At which pressure does Ni3B (Pnma) attain a lattice parameter b of 6.525 Å, within a tolerance of 0.005 Å? Calculations with PBEsol in VASP are used to answer this. Runs can be carried out at 0, 3, 6 and 12 GPa only.

At 0 GPa, the starting point, the calculation returns 6.541 Å. The present value is too high. As pressure usually shortens the lattice parameters, the appropriate next setting is 6 GPa. The calculation at this setting gives 6.492 Å.

On a linear estimate from the last two runs, the target lies near 2.0 GPa. The closest setting available is 3 GPa, and the result there is 6.516 Å. No available setting reproduces 6.525 Å within the tolerance. The neighbouring settings 0 GPa and 3 GPa bracket the target, and the better of them, 3 GPa, gives 6.516 Å. A straight line through both results reaches the target at approximately 1.9 GPa.